The mean nearest-neighbour distance of AlGaAsN (P3m1) versus the biaxial strain in the (0001) plane, and where it meets the target

The question is at which biaxial strain in the (0001) plane the mean nearest-neighbour distance of AlGaAsN (P3m1) reaches 2.074 Å, within 0.001 Å. I answered it with calculations using PBEsol in VASP 6.6.1. As for the grid, it covers -3, -2, -1 and 0 % and nothing in between, since no other settings could be run.

A first run at 0 % yields 2.084 Å. Given that stretching a crystal usually moves its atoms apart and that the result is too high, -1 % is next. That run returned 2.078 Å.

Drawing a straight line through the last two points puts the target near -1.7 %. At -2 %, the closest setting available, the result is 2.074 Å. Close enough: the result is within tolerance, and three runs were needed in total.